This search determines the pressure that gives Sr2CaMoO6 (Fm-3m) a mean nearest-neighbour distance of 2.152 Å within 0.001 Å. Each run is a PET-OMat-S calculation in UPET 0.3.1. Only the following settings can be computed: 0, 1.5, 3 and 4.5 GPa.

At 0 GPa, the first calculation gives 2.159 Å. The value so far is too high. Since pressure usually brings the atoms closer together, the next setting is 3 GPa, which gives 2.145 Å. A straight line through the last two runs reaches the target at about 1.5 GPa. The nearest available setting is 1.5 GPa, which gives 2.152 Å. The run at 1.5 GPa gives 2.152 Å, which meets the target of 2.152 Å after three runs.